The question here is which of 13 crystals of space group P4mm has a density of 6.3 g/cm³, within 0.3 g/cm³. The density is calculated for one candidate at a time with r2SCAN in the unnamed code.

For all candidates, the known mean atomic mass is given in the following table.

| candidate | mean atomic mass (u) |
|---|---|
| TaAlNiIr | 114.71 |
| NbAlCoRh | 70.43 |
| SrHg2AsP | 118.94 |
| TiCuRuW | 99.08 |
| KSc2TaO6 | 40.60 |
| Ba2ZrTiO6 | 50.97 |
| SrCd2AsP | 83.67 |
| TaAlNiCu | 82.54 |
| Ge2Sn2TeO | 87.71 |
| SrZn2AsP | 64.86 |
| Ba3HfTi2O9 | 55.35 |
| InBiO2 | 88.95 |
| ZrGeO3 | 42.37 |

For crystals of space group P4mm, earlier results indicate that a higher mean atomic mass usually comes with a higher density. The search uses this as a guide.

1. Starting with SrHg2AsP, the calculation gives 7.0 g/cm³.
2. Next comes TaAlNiIr, chosen for its lower mean atomic mass of 114.71 u because the last result was too high, and it yields 13.8 g/cm³.
3. Contrary to expectation, the value for TaAlNiIr moves away from the target. Clearly mean atomic mass is not the only factor, and the search continues. With the value too high, ZrGeO3 follows, having a lower mean atomic mass of 42.37 u. It gives 5.0 g/cm³.
4. From a straight line through the last two points, a mean atomic mass of about 53.06 u should meet the target. The nearest candidate left is Ba2ZrTiO6, at 50.97 u, giving 6.1 g/cm³.

The tolerance is satisfied, which identifies this crystal as the one the search was looking for.